The task is to determine the biaxial strain in the (11-20) plane that brings the mean nearest-neighbour distance of LiF (wurtzite) to 1.8912 Å, allowing a deviation of 0.0010 Å. Each run is a CHGNet 0.3.0 calculation in the chgnet package. Consider only -2, -1, 0, +1 and +2 %, since runs at any other setting are not possible here.

The first run, at +2 %, gives 1.9115 Å. With the value too high, the next setting is chosen on the side indicated by the fact that stretching a crystal usually moves its atoms apart. This is +1 %, and the result is 1.9070 Å. A straight line through the last two runs reaches the target at about −2.5 %. The nearest available setting is −2 %, which gives 1.8869 Å. Drawing a straight line through the last two results puts the target near −1.4 %. The closest setting available is −1 %. It gives 1.8942 Å. The target 1.8912 Å is bracketed by the adjacent settings −2 % and −1 %, but no setting gives a result within the tolerance. Of the two, −1 % is closer, at 1.8942 Å. A linear estimate places the target at about −1.4 %.